**Finding a crystal with a wanted maximum atomic spin moment among films that contain palladium**

Which of 9 films that contain palladium has a maximum atomic spin moment of 4.25 μB, within 0.06 μB? We calculate the maximum atomic spin moment for one candidate at a time with PBEsol in SIESTA 5.4.2. Each candidate's density of states near the Fermi level, taken from earlier calculations:

| candidate | crystal structure | film | DOS within 0.2 eV of the Fermi level (states/eV per atom) |
|---|---|---|---|
| Ta5V3Pd(100) | – | 10 Å, V at the surface | 1.26 |
| Ni3Pd2(100) | C2/m | 3.7 Å | 1.84 |
| Ni3Pd(010) | P2_1/m | 7.2 Å | 1.72 |
| MnPd(110) | CsCl type | 13.0 Å | 0.50 |
| CoPdO2(11-20) | R-3m | 4.2 Å | 0.83 |
| NiPd(001) | – | 9 Å, Pd at the surface | 1.53 |
| Ni2CuPd(001) | – | 9 Å, Cu at the surface | 1.49 |
| Co2Pd3(111) | – | 11 Å, Co at the surface | 1.21 |
| CoPdSn2(10-10) | P-3m1 | 3.4 Å | 1.27 |

For films that contain palladium, earlier results show that a higher density of states near the Fermi level mostly goes with a smaller maximum atomic spin moment. This guides the choice.

Co2Pd3(111) is tried first. Its maximum atomic spin moment is 2.01 μB. The result falls short of the target, so a lower density of states near the Fermi level is needed. MnPd(110) has 0.50 states/eV per atom and gives 4.29 μB. This is the crystal we looked for.